**Tuning the density of Ti3Al3RhRu5 (P4mm) by strain along [100] under uniaxial stress**

This search finds the strain along [100] under uniaxial stress that brings the density of Ti3Al3RhRu5 (P4mm) to 8.14 g/cm³, with a tolerance of 0.01 g/cm³. All runs were done with PBE in VASP 6.6.1. Keep in mind that the calculations are available at 0, +1.5, +3 and +4.5 % and at no other settings.

The first run, at +1.5 %, gives 8.10 g/cm³.

The current value is too low, and stretching a crystal usually lowers its density. This points to 0 % as the next setting. The run gives 8.16 g/cm³. No setting meets the tolerance. The target of 8.14 g/cm³ lies between the results for 0 % and +1.5 %, which are neighbours among the available settings, but neither is close enough. The closest is 0 %, at 8.16 g/cm³. A straight line between the two results reaches the target at about +0.5 %.